The task is to locate the share of Al replaced by Ga at which Al2InSbAs2 (Imm2) reaches a density of 5.3 g/cm³, with a tolerance of 0.1 g/cm³. Calculations were done with PBEsol in GPAW. Runs are available only at 0, 25, 50, 75 and 100 %.

The first run, at 50 %, gives 5.1 g/cm³. Too low. With only one point the direction is unclear, so 100 % was tried next, giving 5.5 g/cm³. A straight line through the last two runs reaches the target at about 75 %. The nearest available setting is 75 %, which gives 5.3 g/cm³. This lies within tolerance of the target of 5.3 g/cm³, and the search ends after three runs.